This section searches 12 crystals of space group Pm for one with an effective electron mass of 0.28 mₑ, to within 0.01 mₑ. Candidates are calculated one at a time with r2SCAN in VASP 6.6.1.

The following table collects the minimum direct gap of every candidate, taken from earlier calculations.

<table>
<tr><th>candidate</th><th>minimum direct gap (eV)</th></tr>
<tr><td>ScGa3N4</td><td>2.6</td></tr>
<tr><td>MgZn2GaInO6</td><td>1.4</td></tr>
<tr><td>Sc3Ga3In2N8</td><td>1.7</td></tr>
<tr><td>Si7SnC8</td><td>2.0</td></tr>
<tr><td>Al2GaInP4</td><td>1.8</td></tr>
<tr><td>Zn3CdTe2Se2</td><td>1.1</td></tr>
<tr><td>Zn3PbTe2Se2</td><td>1.4</td></tr>
<tr><td>Cd2Ag4GeSnS8</td><td>0.9</td></tr>
<tr><td>ScIn3N4</td><td>1.0</td></tr>
<tr><td>ScAlGa2N4</td><td>3.2</td></tr>
<tr><td>GaIn3N4</td><td>0.4</td></tr>
<tr><td>AlGa4In3N8</td><td>1.1</td></tr>
</table>

The choice was guided by a trend seen in earlier results for crystals of space group Pm, namely that a larger minimum direct gap mostly comes with a larger effective electron mass.

The first calculation is made for Si7SnC8 and gives 0.35 mₑ. As this is above the target, the next candidate is MgZn2GaInO6, whose minimum direct gap of 1.4 eV is smaller. Its calculation yields 0.24 mₑ. The last two results define a straight line that reaches the target at a minimum direct gap of about 1.6 eV. Of the candidates not yet calculated, Sc3Ga3In2N8 (1.7 eV) is closest, and its result is 0.23 mₑ. The result for Sc3Ga3In2N8 moved away from the target, contrary to the rule of thumb, which shows that the minimum direct gap is not the only factor. The search nevertheless continues. Since the result lies below the target, the next candidate should have a larger minimum direct gap. This is Al2GaInP4, with 1.8 eV, and its calculation gives 0.29 mₑ. This value meets the target within the tolerance, so this crystal is the one being looked for.